Finding a crystal with a chosen density of states near the Fermi level among crystals of the NiAs type

In this example we had 8 crystals of the NiAs type and wanted to find one with a density of states near the Fermi level of 0.20 states/eV per atom, within 0.01 states/eV per atom. We calculated the density of states near the Fermi level with PBE in FLEUR MaX-R8.1, one candidate at a time. Before these calculations, the crystal structures had been relaxed with r2SCAN.

The mean atomic mass of each candidate was known beforehand and is listed below.

| candidate | mean atomic mass (u) |
|---|---|
| NbN | 53 |
| InSe | 97 |
| InS | 73 |
| SiC | 20 |
| TlSe | 142 |
| AgSn | 113 |
| PtSb | 158 |
| AuSn | 158 |

From earlier results we knew that, for crystals of the NiAs type, the density of states near the Fermi level mostly rose with the mean atomic mass. So when we needed a higher density of states near the Fermi level, we looked at candidates with a higher mean atomic mass. The search started with InS. The calculation gave 0.33 states/eV per atom. Since the value was too high, the next candidate needed a lower mean atomic mass. We took SiC (20 u), which gave 0.10 states/eV per atom. We drew a straight line through the last two results. It reached the target at a mean atomic mass of about 43 u, so we took NbN, the closest remaining candidate at 53 u. It gave 0.20 states/eV per atom. Since this matched the target of 0.20 states/eV per atom closely enough, we had found the crystal we wanted.